We look for the pressure that brings the mean nearest-neighbour distance of AgAsSe2 (R-3m) to 2.7813 Å, allowing a deviation of 0.0010 Å. The runs are PBE calculations carried out in SIESTA 5.4.2. Here the available settings are 0, 0.5, 1, 1.5 and 2 GPa, and results exist for no others.

The first run, at 1 GPa, gives 2.7746 Å. As the value we have is too low, we use the fact that pressure usually brings the atoms closer together to decide where to go next. This points to 0.5 GPa, for which the calculation gives 2.7806 Å. With this result inside the tolerance, the search is finished.